The search covers 14 crystals of space group I4/mmm, looking for a formation energy of −2.5126 eV/atom give or take 0.1000 eV/atom. Each candidate is calculated in turn, with PBEsol in SIESTA 5.4.2.

Earlier calculations give the mean nearest-neighbour distance of each candidate, as listed below.

```
candidate     mean nearest-neighbour distance (Å)
CuPt3                                       2.714
V2S5                                        2.183
RbZn2Al2                                    2.805
LaNi2As2                                    2.531
V2Al                                        2.557
Bi2SeO2                                     2.530
CaC2                                        1.705
Ba4ZnCu2HgO8                                2.104
LaNi2Sn2                                    2.688
Ti3Ru4                                      2.566
Ca2SiO4                                     1.940
CaCd2                                       3.079
HfTa2C3                                     2.225
Ca2SnO4                                     2.071
```

Earlier results for crystals of space group I4/mmm show that those with a larger mean nearest-neighbour distance mostly have a higher formation energy. This guides the choice here, though the rule is drawn from crystals of space group I4/mmm only.

1. The first candidate is Bi2SeO2, with a formation energy of −1.1026 eV/atom.
2. Since the value is too high, Ca2SnO4 is chosen for its smaller mean nearest-neighbour distance of 2.071 Å. Its result is −2.5336 eV/atom.

This is the crystal in question, and the search ends.